The aim of this numerical experiment is to find the strain along [0001] under uniaxial stress at which the volume per atom of Ag5Pb2O6 (P-31m) reaches 15.806 Å³, within 0.006 Å³, using PBE calculations in VASP 6.6.1. Runs are available at -3.6, -2.4, -1.2 and 0 % and at no other setting.

At 0 %, the starting point of the search, the result is 15.888 Å³. As the current result is too high and stretching a crystal usually gives it more volume, the search continues on the side this indicates, with −2.4 %. That run gives 15.810 Å³. The result therefore agrees with the target of 15.806 Å³ within the tolerance, and no further runs are needed.